The question here is at which biaxial strain in the (001) plane the density of FeNiB2 (Amm2) reaches 7.285 g/cm³, within 0.007 g/cm³. Calculations with PBEsol in VASP 6.6.1 are used to answer it. Calculations are available only at the following settings: -0.5, 0, +0.5 and +1 %.

At +0.5 %, the first run gives 7.238 g/cm³. With the result too low, we can rely on a simple physical fact: stretching a crystal usually lowers its density. The setting that this suggests next is −0.5 %, and it gives 7.328 g/cm³. Following a straight line through the previous two results leads to about −0.02 %, so the next run is at 0 %. It gives 7.283 g/cm³. The result lies within the tolerance of the target value, so no further runs are needed.